Among 8 crystals of space group P-4m2, the aim is to find one whose mean nearest-neighbour distance is 1.9518 Å, within 0.0030 Å. Each candidate is calculated in turn with GFN1-xTB using tblite.

For each candidate, the mean atomic mass is already known:

| candidate | mean atomic mass (u) |
|---|---|
| Si5Ge6Sn | 57.9 |
| GeSiC2 | 31.2 |
| Ga3InAs4 | 78.0 |
| Al5GaP6 | 32.5 |
| Ag2BrCl | 82.8 |
| Al2Ga2SbAs3 | 67.5 |
| TaSi5Ge6 | 63.1 |
| TaSi3Ge4 | 69.5 |

In earlier results for crystals of space group P-4m2, mean atomic mass and mean nearest-neighbour distance have mostly risen together, a higher mean atomic mass going with a larger mean nearest-neighbour distance. This helps decide which candidate to try.

1. The first candidate is TaSi5Ge6, with a mean nearest-neighbour distance of 2.4449 Å.
2. Since the value is too high, the search turns to a lower mean atomic mass, choosing GeSiC2 (31.2 u). It gives 1.9508 Å.

This crystal is the one that was looked for, so the search ends after two runs.